Finding the pressure that gives ZnCdTe2 (R3m) a target band gap

At what pressure does the band gap of ZnCdTe2 (R3m) come to 0.76 eV, within 0.01 eV? To find out, we ran revPBE calculations in FLEUR at several settings. The geometries were taken from an earlier relaxation with PBE. Because runs can only be done at 0, 0.5, 1 and 2 GPa, the question has to be settled at one of these settings.

Starting from 0 GPa, the result is 0.73 eV. The first run used the setting at the very end of the range, and its result came out too low. That leaves only the settings on one side of it, so the next run used 1 GPa, which gave 0.80 eV. The linear estimate from the last two runs is about 0.43 GPa. The closest setting we can use is 0.5 GPa, which yields 0.76 eV. This lies within the tolerance of the target, so the search ends here, after three runs.